Locating a wanted estimated Vickers hardness among crystals of three elements

Among 10 crystals of three elements, the aim is to find a crystal with an estimated Vickers hardness of 5.3 GPa, within 0.1 GPa. The calculations use PET-MAD-S 1.6 in UPET 0.3.1 and treat one candidate at a time. The table below collects the bulk modulus of the candidates, as found in earlier calculations.

```
candidate  structure  bulk modulus (GPa)
Al5Sb4P         Imm2                  55
Al3InAs4       P-43m                  64
Si4SnC5          I-4                 194
In6PN5            Cm                 119
Ga4AsP3        P-43m                  73
Ga2AsP          P3m1                  71
Al5As2P3         R3m                  75
Al5As4P        I-4m2                  70
Ga2AsP           R3m                  70
In5Sb4As       I-4m2                  46
```

Among crystals of three elements, a higher bulk modulus has mostly gone with a higher estimated Vickers hardness in earlier results, and the search uses this as a guide.

Ga4AsP3 is calculated first. Its estimated Vickers hardness is 7.1 GPa.

The result lies above the target. The next candidate therefore has a lower bulk modulus: Al3InAs4, at 64 GPa, which gives 5.3 GPa.

The crystal therefore meets the condition, and no further candidates need to be checked.